Goal for GaAs (wurtzite): find the thickness of a film with (11-20) faces that gives an ionisation energy of 5.444 eV, to within 0.020 eV. Runs are done in GPAW at the HSE06@PBE level. Before these calculations, all structures had been relaxed using PBEsol. We can set up runs at 6, 8, 10 and 12 Å and at no other setting.

Starting at 12 Å, the calculation gives 5.356 eV.

With the first run at the end of the range and the result too low, the search can only go one way. 10 Å comes next and gives 5.453 eV. This meets the target of 5.444 eV. Search ends.